# Finding the right biaxial strain in the (001) plane for a chosen density in Hf2SiGeO8 (P-4m2)

The goal is a density of 6.920 g/cm³ for Hf2SiGeO8 (P-4m2), give or take 0.005 g/cm³. The question is what biaxial strain in the (001) plane gets there. We use PET-MAD-S 1.6+D3(BJ) calculations in UPET to find out. Runs were possible at a fixed set of settings only. These were 0, +0.5, +1 and +1.5 %.

At +1.5 %, the calculation gives 6.824 g/cm³. It is known that stretching a crystal usually lowers its density. With the value too low, the search turns to +0.5 %. The result there is 6.887 g/cm³. A linear estimate puts the target at roughly -0.02 %. We try 0 %, the nearest setting, and get 6.918 g/cm³. That is within the tolerance, and the search ends.